Looking for the strain along [001] under uniaxial stress that gives SrTiO3 (cubic perovskite) a volume per atom of 12.340 Å³ (within 0.005 Å³). Using PBE in VASP 6.6.1. Settings are limited to 0, +0.5, +1 and +1.5 %. Other values cannot be run.

Started at +1 %. Result: 12.308 Å³.
Value too low at this point. Stretching a crystal usually gives it more volume, so we try +1.5 % next. The run gives 12.341 Å³.
This meets the target of 12.340 Å³. Done after two runs.
Interpolating between runs, exactly 12.340 Å³ would come at about +1.485 %.